**Finding a crystal with a given band gap among crystals that contain sulfur**

Which of 12 crystals that contain sulfur has a band gap of 2.403 eV, within 0.100 eV? We answer this one candidate at a time. Each calculation uses HSE06 in VASP. The structures used here come from a relaxation with PBEsol.

We already know the mean atomic mass of every candidate. The table lists these values.

```
candidate,structure,mean atomic mass (u)
MgSc2S4,spinel,34.6
RbAuS,Cmcm,104.8
Ge3Sn2Se2S3,Cm,70.9
Cd3Hg3Te3Se2S,Cm,126.0
Hg3TeSeS,P3m1,140.1
Pb4Te2SeS,Cm,149.4
ZnHgS2,P-4m2,82.5
CsK3Se5S,P1,67.7
MgCd2SeS2,I-4m2,65.4
Zn2SeS,R3m,60.4
PdPtSe2S2,P2_1/c,87.3
ZnAg2SnS4,Aem2,66.0
```

Among crystals that contain sulfur, a higher mean atomic mass mostly goes with a smaller band gap. Earlier results show this. We use it to pick the next candidate.

The first calculation is for ZnHgS2. It yields 1.641 eV. The value is too low. We choose MgCd2SeS2, whose mean atomic mass is lower, at 65.4 u. It returns 2.438 eV. This crystal meets the target of 2.403 eV. The search stops here.